Setting the minimum direct gap of BN (P-6m2) by way of the biaxial strain in the (0001) plane

The question is at what biaxial strain in the (0001) plane the minimum direct gap of BN (P-6m2) equals 4.966 eV, give or take 0.010 eV. Each run is an r2SCAN+rVV10 calculation in VASP 6.6.1. The structures come from an earlier relaxation with rev-vdW-DF2. The available settings are -1.6, -0.8, 0, +0.8 and +1.6 %, and no others.

We start at 0 % and get 5.067 eV. That is too high. One run alone does not tell which way to go, so the next is at -0.8 %. It gives 5.138 eV. A straight line through the last two runs reaches the target at about +1.14 %. The nearest available setting is +0.8 %, which gives 4.996 eV. The last step helped but fell short, so we go on to +1.6 %, which gives 4.925 eV. This search comes up empty. The results for +0.8 % and +1.6 %, which are next to each other, bracket 4.966 eV, but neither is within the tolerance. +0.8 % gets closest, at 4.996 eV. A straight line between them crosses the target at roughly +1.14 %.